**Screening crystals of four elements for a target elastic constant C44**

Calculations with PET-OMAD-S in UPET, one candidate at a time, look for an elastic constant C44 of 115.3 GPa within 7.0 GPa among 13 crystals of four elements.

The mean nearest-neighbour distance of the candidates, from earlier calculations:

```
candidate	mean nearest-neighbour distance (Å)
Mg2CdHgTe4 (P3m1)	2.80
Cu2HgSiS4 (I-42m)	2.23
NaTl2RhF6 (Fm-3m)	2.21
HfV2CN2 (P3m1)	2.09
AlGa2AsP2 (I-4m2)	2.38
Al3Ga2BN6 (P3m1)	1.82
TiNbCN (P4/mmm)	2.17
ZnBeHgTe3 (P3m1)	2.56
InCuSn2P4 (I-4)	2.37
In4BSb4As (R-3m)	2.80
Zn4Te2SeS (P3m1)	2.47
Zn2CdHgS4 (P3m1)	2.39
HfTiNbN3 (P3m1)	2.16
```

In earlier results for crystals of four elements, mean nearest-neighbour distances and elastic constants C44 mostly move in opposite directions: a larger mean nearest-neighbour distance usually means a lower elastic constant C44. This guides the choice.

1. For Zn2CdHgS4, the first candidate, elastic constant C44 is 19.8 GPa.
2. Below the target, so a smaller mean nearest-neighbour distance is tried next. HfV2CN2, at 2.09 Å, gives 188.5 GPa.
3. Linear estimate: mean nearest-neighbour distance of about 2.22 Å. Closest remaining candidate Cu2HgSiS4 (2.23 Å) gives 36.5 GPa.
4. A straight line through the last two results puts the target at a mean nearest-neighbour distance of about 2.16 Å. Nearest among those left is HfTiNbN3 (2.16 Å), giving 195.9 GPa.
5. Linear estimate for mean nearest-neighbour distance: about 2.20 Å. Next NaTl2RhF6, the nearest remaining at 2.21 Å: 13.1 GPa.
6. Since the result falls short, the next pick has a smaller mean nearest-neighbour distance: TiNbCN at 2.17 Å, yielding 119.0 GPa.

Close enough to 115.3 GPa, so this is the crystal sought.